This section determines the pressure for which C (diamond) has a change in volume per atom of -0.874 %, with a tolerance of 0.060 %. The calculations were done with Quantum ESPRESSO at the PBEsol level. Runs are limited to 2, 4, 6 and 8 GPa.

A first calculation at 6 GPa yields -1.293 %. The result falls short of the target. A second run at 4 GPa, needed to establish the direction, yields -0.870 %. This is within the tolerance, and the search ends.